# Adjustment of strain along [001] under uniaxial stress for a prescribed volume per atom of SiO2 (C2/c)

The strain along [001] under uniaxial stress at which the volume per atom of SiO2 (C2/c) comes to 15.9 Å³, within 0.1 Å³, is sought. Calculations were performed with PBE in VASP 6.6.1. No settings other than -3, -1.5, 0, +1.5 and +3 % were considered in the calculations.

The search is started at 0 %, where 15.6 Å³ is obtained.

The next run used +1.5 %, which gave 15.9 Å³. This setting was chosen on the side indicated by physics, since stretching a crystal usually gives it more volume and the preceding value was too low.

The target 15.9 Å³ is thereby reached within the tolerance, and no further runs were made.